**Finding the biaxial strain in the (0001) plane that gives AlInAsP (P3m1) the minimum direct gap I want**

The aim is to locate the biaxial strain in the (0001) plane for which the minimum direct gap of AlInAsP (P3m1) comes to 1.70 eV within 0.01 eV, using r2SCAN in VASP 6.6.1. These calculations start from structures that had already been relaxed with PBEsol. The calculations can only be done at -1, -0.5, 0, +0.5 and +1 %, not at values in between.

The search begins at 0 %, which gives 1.74 eV. That is too high, and since a single run does not show which way to go, a second run was made at +0.5 %, giving 1.71 eV. That is within the tolerance of the target, so the search stops here.